## Screening of crystals that contain yttrium for a given effective hole mass

This search aims to identify, among 11 crystals that contain yttrium, one whose effective hole mass equals 0.64 mₑ within 0.07 mₑ. The effective hole mass of each candidate is computed individually with mBJ in VASP 6.6.1. The crystal structures had been relaxed with PBE beforehand.

The table below lists the band gap of each candidate, as obtained in earlier calculations.

```json
[
  {"candidate": "YAlN2", "structure": "P3m1", "band gap (eV)": 2.9},
  {"candidate": "Y3Si6N11", "structure": "P4bm", "band gap (eV)": 4.1},
  {"candidate": "YNbO4", "structure": "P-4m2", "band gap (eV)": 2.6},
  {"candidate": "YAlN2", "structure": "R-3m", "band gap (eV)": 1.6},
  {"candidate": "Y2ScAlO6", "structure": "P4/mmm", "band gap (eV)": 3.4},
  {"candidate": "YAl2InN4", "structure": "Pm", "band gap (eV)": 2.2},
  {"candidate": "YSc2Al2N5", "structure": "C2/m", "band gap (eV)": 1.6},
  {"candidate": "Y2Mg3As4", "structure": "P-43m", "band gap (eV)": 1.8},
  {"candidate": "YAlO3", "structure": "I4/mcm", "band gap (eV)": 4.9},
  {"candidate": "YScIn2N4", "structure": "P-1", "band gap (eV)": 1.9},
  {"candidate": "Y2ScAlN4", "structure": "I4/mmm", "band gap (eV)": 1.4}
]
```

For crystals that contain yttrium, the effective hole mass is mostly larger where the band gap is larger, according to earlier results. This relation informs the selection.

The first calculation concerns YNbO4. Its effective hole mass comes out at 1.57 mₑ.

Since the value exceeds the target, the next candidate should have a smaller band gap. The calculation for Y2ScAlN4, whose band gap is 1.4 eV, gives 0.42 mₑ.

This is below the target, so a crystal with a larger band gap is taken next. The choice is Y2Mg3As4, whose band gap is 1.8 eV, and it gives 0.61 mₑ.

This satisfies the tolerance, so the crystal is the one sought. The search required three runs in total.